Finding the pressure that gives Sr2ZrTiO6 (P4/mmm) a chosen lattice parameter a

For Sr2ZrTiO6 (P4/mmm), the question is which pressure brings the lattice parameter a to 3.9981 Å within 0.0040 Å. Calculations with PBEsol in Quantum ESPRESSO 7.5 were used to find out. Only a fixed set of settings was available for the calculations, namely 0, 1.5, 3 and 6 GPa, so the answer has to be one of these.

At 0 GPa, the first calculation gives 4.0322 Å. It is known that pressure usually shortens the lattice parameters. As the result up to this point was too high, this pointed towards 1.5 GPa, which gave 4.0206 Å. A linear estimate based on the last two runs gives about 4.4 GPa. The nearest available setting is 3 GPa, and there the result is 4.0096 Å. A straight line through the last two runs reaches the target at about 4.6 GPa. The nearest available setting is 6 GPa, which gives 3.9884 Å. Although 3.9981 Å falls between the results for the adjacent settings 3 GPa and 6 GPa, neither result is within the tolerance, so no suitable setting was found. The best available is 6 GPa, which gives 3.9884 Å. A linear estimate between the two places the target at about 4.6 GPa.